The task is to find the strain along [100] under uniaxial stress at which Zn4TeSe2S (I-4) has a volume per atom of 23.64 Å³, give or take 0.01 Å³. We use Stillinger-Weber in LAMMPS and try one setting after another. Only 0, +0.75, +1.5 and +2.25 % are available as settings for the runs, and any answer must be chosen from among them.

We begin with a first run at +2.25 %, which gives 23.70 Å³.

Because the current value is too high, we need to push it the other way. Here a basic physical fact helps: stretching a crystal usually gives it more volume. Following it, we choose +1.5 % and obtain 23.64 Å³. The result lies within the tolerance, which means the search is finished. Reaching 23.64 Å³ took two runs.